Matching a wanted density with one of the crystals of space group P4/mmm that contain oxygen

Which of 13 crystals of space group P4/mmm that contain oxygen has a density of 9.9 g/cm³, within 0.2 g/cm³? We calculate the density for one candidate at a time, with PET-OMat-S in UPET 0.3.1.

Each candidate's mean atomic mass is already available:

| candidate | mean atomic mass (u) |
|---|---|
| La2NiSnO6 | 55 |
| TiRuPb2O6 | 66 |
| Sr2HfPbO6 | 66 |
| Sm2NiSnO6 | 57 |
| Sr2NbFeO6 | 42 |
| VGaPb2O6 | 63 |
| IrMoO6 | 48 |
| La2FeCoO6 | 49 |
| TaFePb2O6 | 75 |
| Ca4Mn2In2O11 | 36 |
| CdHgO2 | 86 |
| MoTeO6 | 40 |
| PrVSO2 | 51 |

We can use a trend from earlier results: in crystals of space group P4/mmm that contain oxygen, a higher mean atomic mass usually comes with a higher density.

1. The calculation for VGaPb2O6, the first candidate, gives 8.6 g/cm³.
2. Too low. We pick a crystal with a higher mean atomic mass, TaFePb2O6 (75 u), and get 9.4 g/cm³.
3. Fitting a straight line to the last two points suggests a mean atomic mass of about 82 u. The candidate closest to that is CdHgO2 (86 u): 10.0 g/cm³.

That is close enough to the target of 9.9 g/cm³, so this crystal is the answer.